**Biaxial strain in the (001) plane and the strain normal to the plane of Li9BiSb2 (Immm)**

The task is to find the biaxial strain in the (001) plane at which the strain normal to the plane of Li9BiSb2 (Immm) reaches 0.225 %, within 0.020 %. r2SCAN calculations in the unnamed code provide the answer. The setup permits calculations at -1.5, -0.75, +0.75 and +1.5 % and at no other settings.

At +1.5 %, the first run yields -0.231 %. The current result is too low, and a crystal that is stretched in a plane usually gets thinner across it. The search therefore tries -0.75 % next and obtains 0.113 %.

The straight line through the two latest runs hits the target at about -1.48 %. We take -1.5 %, the nearest setting, and obtain 0.226 %. That meets the target of 0.225 % within the tolerance, and the search stops.

The table below lists every run described above, in the order we made them.

\begin{tabular}{lr}
\hline
strain (\%) & normal strain (\%) \\
\hline
1.5 & -0.231 \\
-0.75 & 0.113 \\
-1.5 & 0.226 \\
\hline
\end{tabular}